To find the pressure at which the lattice parameter b of Si2GeSnO8 (Imm2) comes to 6.1713 Å (within 0.0090 Å), I did a series of SevenNet-0 calculations with SevenNet. Only 0, 5, 10 and 15 GPa are available as settings for these runs.

The first run, at 0 GPa, gave 6.3573 Å. With the current value too high, and given that pressure usually shortens the lattice parameters, the sensible next step was 10 GPa. It produced 6.2296 Å.

Drawing a straight line through the last two results puts the target near 14.6 GPa, so I went to the closest setting, 15 GPa, and got 6.1748 Å. Since that falls inside the tolerance, no further runs were needed. In total it took three runs.

I have put every run mentioned above into the table below, listed in the order they were carried out.

```
pressure (GPa),b (Å)
0,6.3573
10,6.2296
15,6.1748
```